This search looks for a crystal with a Young's modulus of 322.6 GPa, within 10.0 GPa, among 14 crystals that contain molybdenum. The Young's modulus is calculated with LDA in CP2K, one candidate at a time.

For each candidate, the formation energy is already known from earlier calculations. The table shows these values.

| candidate | structure | formation energy (eV/atom) |
|---|---|---|
| Mo2Te3Se | P-6m2 | -0.304 |
| Mo2TeSe2S | R3m | -0.624 |
| Mo2Te3Se | P-3m1 | -0.305 |
| TiMoS4 | Cm | -1.194 |
| MoTe2 | P6_3/mmc | -0.213 |
| Mo4Te7Se | P3m1 | -0.257 |
| MoTeSe | P6_3mc | -0.419 |
| MoSnSe4 | P2/m | -0.307 |
| MoGeO4 | Cmmm | -2.019 |
| TiMoS4 | P-6m2 | -1.237 |
| MoTeSe | P-6m2 | -0.411 |
| ZrMoN2 | P-6m2 | -1.334 |
| MoSeS | R3m | -0.892 |
| MoS2 | P6_3/mmc | -1.108 |

The choice of candidates is guided by earlier results for crystals that contain molybdenum. In these, the Young's modulus is mostly lower when the formation energy is higher.

Candidate one is MoSnSe4. It yields 70.3 GPa. The result lies below the target. The search moves to a lower formation energy. The next candidate is MoGeO4, with -2.019 eV/atom. It yields 325.1 GPa. MoGeO4 gives 325.1 GPa. This meets the target of 322.6 GPa. The search took two runs.